Among 10 crystals that contain titanium, we look for a formation energy of -1.5700 eV/atom, within 0.0600 eV/atom. The formation energy of each candidate is calculated in turn, with PBEsol in VASP 6.6.1. From earlier calculations we already know the mean nearest-neighbour distance of every candidate. These values are collected in the following table.

```
candidate           mean nearest-neighbour distance (Å)
Ti3TaZn2Si2 (Cmcm)                                2.630
Ti2Zn (P6_3/mmc)                                  2.617
HfTiW2Mo2 (Imm2)                                  2.774
HfTiTaNbB8 (Pmmm)                                 1.985
TiAgPt2 (P4/mmm)                                  2.764
Ti5C2N3 (I4/mmm)                                  2.114
Ti3Bi (P6_3/mmc)                                  2.849
TiRu3 (I4/mmm)                                    2.674
TiWO4 (Pc)                                        1.995
TiNbAlC (P-6m2)                                   2.303
```

Earlier results for crystals that contain titanium suggest a trend: a larger mean nearest-neighbour distance usually comes with a higher formation energy. The choice of candidates follows this trend.

The search starts at TiWO4, and the formation energy we obtain is -2.4598 eV/atom.

We fell short, so next comes TiNbAlC, whose mean nearest-neighbour distance of 2.303 Å is larger. Its result is -0.7054 eV/atom.

From the last two results, a straight line suggests a mean nearest-neighbour distance of roughly 2.151 Å. Among the candidates still open, Ti5C2N3 is closest with 2.114 Å. It gives -1.5559 eV/atom.

That is within the tolerance, so this crystal is the one we wanted.